Searching among crystals that contain lithium for a prescribed effective hole mass

This search targets an effective hole mass of 0.216 mₑ, within 0.020 mₑ, among 8 crystals that contain lithium. Each candidate is calculated separately with PBE in GPAW 26.7.0.

For each candidate, the band gap is known from earlier calculations and is listed below.

```
candidate           band gap (eV)
LiGaTe2 (I-42d)              1.63
NaLiS2 (P-6m2)               1.12
Li2HCl (P4/mbm)              2.84
Li8SeS3 (Pm-3m)              3.09
LiMgP (P4/nmm)               1.54
Ba2NaLiSb2 (P-62m)           0.74
NaLiSiH6 (F-43m)             1.54
Cs2LiSbBr6 (Amm2)            0.58
```

Among crystals that contain lithium, previous calculations indicate that those with a larger band gap tend to have a larger effective hole mass. The search uses this trend.

First, NaLiSiH6 is calculated, yielding 0.633 mₑ. The value is too high. Next comes Cs2LiSbBr6, with a smaller band gap of 0.58 eV, giving 0.228 mₑ. This is the crystal sought, and the search ends after two runs.